The target is a minimum direct gap of 5.192 eV for BN (P6_3/mmc), within 0.020 eV. The setting to vary is the biaxial strain in the (0001) plane. Each run uses G0W0@PBE in VASP. The geometries used here were relaxed with another method, rev-vdW-DF2. The choice of setting is limited to -1.5, -0.75, 0, +0.75 and +1.5 %.

The calculation at 0 % comes first. It gives 5.106 eV. The value is below the target. The direction is not yet known. A second run at -1.5 % gives 5.271 eV.

Draw a straight line through the last two results. It meets the target near -0.78 %. So the next run is at -0.75 %, which gives 5.193 eV. The result is close enough to 5.192 eV. The search ends after three runs.